Target: mean nearest-neighbour distance equal to 3.30 Å within 0.03 Å, among 16 crystals of space group P-6m2 that contain bromine. Method PET-OMAD-S, code UPET 0.3.1, one candidate per run. For guidance, the known mean atomic mass of every candidate is listed below.

| candidate | mean atomic mass (u) |
|---|---|
| Ti2PBr | 51.7 |
| Ti2BrN | 47.4 |
| Y2BrNF2 | 51.6 |
| Ca2BrCl3 | 44.4 |
| Mg2BrCl3 | 39.1 |
| RbSn2AsBr2 | 92.9 |
| K10BrN3 | 36.6 |
| Tl3IBr2 | 150.0 |
| K3Br2Cl | 52.1 |
| Mg2PBr | 39.9 |
| Sr2IBrCl2 | 75.5 |
| Sn2SbBr | 109.8 |
| Sr2IBr3 | 90.3 |
| CaCdAsBr | 76.8 |
| Mg2AsBr | 50.9 |
| KSn2AsBr2 | 85.2 |

Among crystals of space group P-6m2 that contain bromine, a higher mean atomic mass has mostly gone with a larger mean nearest-neighbour distance in earlier results, so the search uses that. Starting with Mg2AsBr, the mean nearest-neighbour distance comes out as 2.69 Å. Too low, so next a crystal with a higher mean atomic mass: Sn2SbBr (109.8 u), which gives 3.10 Å. A straight line through the last two results puts the target at a mean atomic mass of about 138.5 u. The closest remaining candidate is Tl3IBr2 (150.0 u), which gives 3.31 Å. This crystal meets the target within the tolerance. Total: three runs.